At which strain along [110] under uniaxial stress does the transverse strain of NaCl (rock salt) come to 0.5 %, within 0.1 %? Calculations with PBEsol in GPAW 26.7.0 answer the question. For this question, the data set offers runs at -1.6, -0.8, +0.8 and +1.6 % and nowhere else.

At +1.6 %, the first calculation yields -0.4 %. Because the value is too low and a crystal that is stretched in one direction usually shrinks across it, the search chooses -0.8 % next. That run returns 0.2 %.

Drawing a straight line through the last two results, we expect the target at about -2.00 %. The run at -1.6 %, the nearest option, yields 0.5 %. The target, 0.5 %, is reached within the tolerance, and the search stops.